The question here is which of 10 crystals that contain gold has a formation energy of -0.0471 eV/atom, within 0.0100 eV/atom. I calculated the formation energy for one candidate at a time with revTPSS in VASP. The search draws on the known mean atomic mass of each candidate, given in this table.

```
candidate	mean atomic mass (u)
AuSb2 (Pa-3)	147
SrCuAuGe2 (I-4m2)	99
MnAu3 (Cu3Au type)	161
Au2Pb (cubic Laves)	200
Ga2Au (antifluorite)	112
Au2Bi (cubic Laves)	201
Al2Au (antifluorite)	84
In2Au (antifluorite)	142
ZnAu (CsCl type)	131
Au2P (cubic Laves)	142
```

In earlier results for crystals that contain gold, those with a higher mean atomic mass mostly had a higher formation energy. I relied on this when choosing the next candidate. I began with Al2Au, which gave -0.3432 eV/atom. To bring the value up, I chose ZnAu, whose mean atomic mass is higher at 131 u. Its result was -0.2324 eV/atom. As the result was below the target, the next candidate needed a higher mean atomic mass. MnAu3, with 161 u, gave -0.0305 eV/atom. A straight line through the last two results put the target at a mean atomic mass of about 159 u. Of the remaining candidates, AuSb2 came nearest (147 u) and gave -0.0554 eV/atom. That places the crystal within the tolerance, and the search among the candidates ended there.